To find out at which biaxial strain in the (001) plane the strain normal to the plane of Rb2SnI6 (Fm-3m) equals 2.1 % within 0.3 %, a series of PBE runs was made in VASP 6.6.1. The available runs cover -2.4, -1.2, +1.2 and +2.4 %, and nothing in between or beyond.

The search begins at +2.4 %, with a result of −3.0 %. The value so far is too low. Since a crystal that is stretched in a plane usually gets thinner across it, the next setting to try is −1.2 %, which gives 1.4 %.

The direction was right, the distance not yet. The next run, at −2.4 %, gives 2.7 %. The search ends without a match. The target of 2.1 % falls between the results for −2.4 % and −1.2 %, two neighbouring settings, and neither comes close enough. The nearest is −2.4 % at 2.7 %, and a linear estimate puts the target at about −1.8 %.

Here are all the runs described above, in the order they were made.

| strain (%) | normal strain (%) |
|---|---|
| 2.4 | −3.0 |
| −1.2 | 1.4 |
| −2.4 | 2.7 |